### Which strain along [0001] under uniaxial stress brings SiO2 (P3_221) to the wanted mean nearest-neighbour distance?

We calculate the mean nearest-neighbour distance of SiO2 (P3_221) with Vashishta in LAMMPS at several values of the strain along [0001] under uniaxial stress, and stop when it reaches 1.593 Å within 0.001 Å. We restrict the search to -2, -1, 0, +1 and +2 %, since the setup allows runs at these settings only.

We begin with a run at 0 %, which gives 1.595 Å.

The last run leaves the value too high. It is known that stretching a crystal usually moves its atoms apart. Accordingly, the next run takes -1 %, giving 1.593 Å. The result matches 1.593 Å within the tolerance, and the search stops after two runs.